Here the task is to pick, out of 12 crystals that contain lithium, one whose band gap is 2.236 eV, within 0.200 eV. Each candidate is run separately with PBE in VASP 6.6.1.

From earlier calculations, the formation energy of each candidate is already known:

```
candidate            formation energy (eV/atom)
LiZrNbAu (Pmm2)                           -0.04
LiNbH3O (P-1)                             -0.64
LiInO2 (R-3m)                             -1.72
Li2Si2O5 (Ccc2)                           -2.65
LiCl (rock salt)                          -1.84
Na3LiTa2Nb2O12 (Cm)                       -2.48
Li2BiAsF12 (P-1)                          -2.27
Li2TiWO6 (Pmm2)                           -2.39
LiInTe2 (I-42d)                           -0.64
LiCo7O8 (R-3m)                            -0.81
CsLi2AuS2 (C2/m)                          -0.94
Na3Li4AgS4 (P-43m)                        -1.02
```

Among crystals that contain lithium, a higher formation energy mostly goes with a smaller band gap, at least in earlier results. That is a useful guide here.

1. A first run on Li2BiAsF12 yields 2.778 eV.
2. That is too high, so a crystal with a higher formation energy comes next: LiCl, whose formation energy is -1.84 eV/atom. It gives 6.285 eV.
3. Against expectation, LiCl lands further from the target, which shows that formation energy isn't the only factor. Since the result is above the target, I picked LiZrNbAu, with a higher formation energy of -0.04 eV/atom, and got 0.000 eV.
4. Too low. Moving to a lower formation energy, the next candidate is Na3Li4AgS4 at -1.02 eV/atom, giving 2.258 eV.

It falls within the tolerance, so the crystal has been found.